# Screening of crystals that contain tantalum by formation energy

This section searches 15 crystals that contain tantalum for a formation energy of −2.4539 eV/atom, with a tolerance of 0.1000 eV/atom. Each candidate is calculated in turn with SevenNet-0 using SevenNet 0.13.0. The mean atomic mass of each candidate is already known and is listed below.

```
candidate     structure  mean atomic mass (u)
TaRu2       cubic Laves                 127.7
TaW3Mo2            Amm2                 154.1
Li2TaNbO6        P4/mmm                  38.4
Sr2ZrTaO6        P4/mmm                  54.3
Ta2O5              Pmmn                  63.1
TaAsO5           P4/nmm                  48.0
KLiTa2O6             R3                  50.4
Sr2ScTaO6        P4/mmm                  49.7
TaNbV4            F-43m                  79.6
TaSi2            P6_422                  79.0
Ti2TaSi2         P4/mbm                  66.6
HfTaC               R3m                 123.8
TaNb4N5            R-3m                  62.3
TaNb3V2C6          C2/m                  52.8
HfTiTa2Si8           P2                  67.7
```

Within crystals that contain tantalum, earlier results link a higher mean atomic mass to a higher formation energy in most cases. The candidates are chosen accordingly. The first candidate is TaNbV4, with a formation energy of −0.0897 eV/atom. The result lies above the target. The search therefore moves to Li2TaNbO6, whose mean atomic mass is lower at 38.4 u, and obtains −2.4707 eV/atom. With this result the search for a crystal matching −2.4539 eV/atom is complete.